# Picking one of the crystals that contain barium by its formation energy

The goal is a formation energy of -2.927 eV/atom, within 0.100 eV/atom, among 12 crystals that contain barium. The candidates are calculated one by one with r2SCAN in GPAW.

Below is the volume per atom of every candidate as obtained in earlier calculations.

```
candidate,volume per atom (Å³)
BaAlSn (P-6m2),32.62
BaGa5 (P6/mmm),22.57
BaPbO3 (I4/mcm),15.77
BaSrTi2O6 (Fm-3m),12.44
BaLiBi (P-6m2),34.05
BaSrSn2S6 (Imm2),24.97
Ba2TlPCl2 (P-6m2),35.05
BaS (NiAs type),33.53
BaSr2Ti3O9 (P4/mmm),12.28
Ba4BiSb (P4/mmm),44.86
BaTiAl2O6 (R32),10.90
BaSr3Ca2Mo2O12 (P-4m2),14.24
```

Among crystals that contain barium, a larger volume per atom has mostly gone together with a higher formation energy in earlier results. We use this to choose the next candidate.

The search begins with BaGa5, at -0.287 eV/atom. Because the result is too high, we choose BaTiAl2O6 next, whose volume per atom of 10.90 Å³ is smaller. Its value is -2.895 eV/atom. With this result the search is complete, as this crystal is the one we set out to find.